We want to find, among 14 crystals that contain calcium, one with a minimum direct gap of 5.2 eV, give or take 0.2 eV. Candidates are calculated one after another with HSE06@PBE in GPAW. The crystal structures were relaxed beforehand with PBEsol. The mean atomic mass of all candidates is already available, as shown in the following table.

| candidate | structure | mean atomic mass (u) |
|---|---|---|
| BaCaZr2O6 | Amm2 | 46 |
| Sr2CaWO6 | Fm-3m | 50 |
| SrCaO4 | I422 | 32 |
| CaLi2Ta2O7 | I4/mmm | 44 |
| Ca2TaBiO6 | C2/m | 57 |
| Ca2TeO5 | C2/c | 36 |
| Ca2TaGaO6 | I4/m | 43 |
| Ca3LaTa3O12 | R3m | 52 |
| SrCaO2 | P-6m2 | 40 |
| CaCl2 | Pnnm | 37 |
| CaLi4Se2I2 | P4/mmm | 53 |
| Sr2Ca2As2O | Imm2 | 60 |
| Ca2PBr | R-3m | 48 |
| Ca2SbCl | P3m1 | 59 |

Among crystals that contain calcium, a higher mean atomic mass has mostly gone with a smaller minimum direct gap in earlier results. We use this to choose the next candidate.

Starting with Sr2CaWO6, the result is 4.7 eV.

Too low, then, so we look for a lower mean atomic mass and pick Ca2PBr (48 u). The result is 2.7 eV.

Against the rule of thumb, Ca2PBr ends up further from the target. The mean atomic mass is therefore only part of the picture, and the search continues. Since the value is too low, a crystal with a lower mean atomic mass comes next. That is SrCaO4, at 32 u, and it yields 5.2 eV.

This crystal is the one sought, which ends the search after three runs.